### Searching crystals of space group P2/m for a specified shear modulus

This search looks for a crystal with a shear modulus of 22.17 GPa, within 0.80 GPa, among 13 crystals of space group P2/m. Each candidate is calculated separately with PBE+D3(BJ) as implemented in the unnamed code. The volume per atom of each candidate is known from earlier calculations and is listed below.

| candidate | volume per atom (Å³) |
|---|---|
| PtReS4 | 17.43 |
| CaCdI4 | 37.34 |
| HfTiSe2S2 | 21.17 |
| ZrHfSe4 | 24.33 |
| In4Se3S3 | 24.13 |
| BiSbTe3 | 32.63 |
| TaAsBr8 | 29.75 |
| TaBiBr8 | 32.02 |
| HfSnSe2S2 | 23.89 |
| As4Te3S3 | 23.40 |
| HfSnSe4 | 25.21 |
| HfPtS4 | 19.84 |
| ZrPtSe4 | 22.22 |

The selection relies on a trend seen in earlier results for crystals of space group P2/m: a larger volume per atom mostly accompanies a lower shear modulus.

1. For the first candidate, CaCdI4, the shear modulus comes out as 8.00 GPa.
2. With the value too low, the next choice is TaAsBr8, whose volume per atom of 29.75 Å³ is smaller. The calculation gives 9.38 GPa.
3. As the result lies below the target, ZrPtSe4 is chosen next for its smaller volume per atom of 22.22 Å³. It yields 22.49 GPa.

With this result the target of 22.17 GPa is met within the tolerance, and the search among the crystals ends here.